## The mean nearest-neighbour distance of Ga4InAs2P3 (R3m) as a function of biaxial strain in the (10-10) plane

For Ga4InAs2P3 (R3m), we search for the biaxial strain in the (10-10) plane that gives a mean nearest-neighbour distance of 2.457 Å within 0.002 Å. The runs use GFN1-xTB in tblite. Calculations are available only at -2, -1, 0, +1 and +2 %.

The first run, at 0 %, gives 2.441 Å. The value so far is too low. Since stretching a crystal usually moves its atoms apart, the next run uses +2 %. It gives 2.458 Å. The target is reached at +2 %, with 2.458 Å. In total, we made two runs.